We ask which of 12 crystals of space group P4mm has a maximum zone-centre phonon frequency without LO shift of 598.35 cm⁻¹, within 10.00 cm⁻¹. We compute the maximum zone-centre phonon frequency without LO shift for one candidate at a time with PBE+D3(BJ) in VASP 6.6.1.

Previous calculations provide the mean nearest-neighbour distance for all candidates. The table below collects them.

```
candidate  mean nearest-neighbour distance (Å)
Sb2IBrO2                                 2.580
LuScI2O2                                 2.509
LiBiO2                                   2.052
ZrPbI2O2                                 2.576
MgGeO3                                   1.866
LiAsO2                                   1.923
Li2Be2CS                                 2.039
LiNbSb2O6                                2.037
AlBiO3                                   1.937
ZnPb3O4                                  2.226
Cu2ICl                                   2.466
Ca2H2BrCl                                2.504
```

In earlier results for crystals of space group P4mm, a larger mean nearest-neighbour distance usually accompanies a lower maximum zone-centre phonon frequency without LO shift. Candidates are chosen with this in mind.

The first candidate is LuScI2O2. Its maximum zone-centre phonon frequency without LO shift comes out as 547.10 cm⁻¹.

The value lies below the target, so we move to a smaller mean nearest-neighbour distance. Cu2ICl has 2.466 Å and gives 203.25 cm⁻¹.

Cu2ICl departs from the expected trend. Its result lies further from the target. Other factors besides the mean nearest-neighbour distance must matter. Since the value is below the target, we try LiAsO2, with a smaller mean nearest-neighbour distance of 1.923 Å. This gives 596.44 cm⁻¹.

This lies within the tolerance, so this crystal is the one looked for.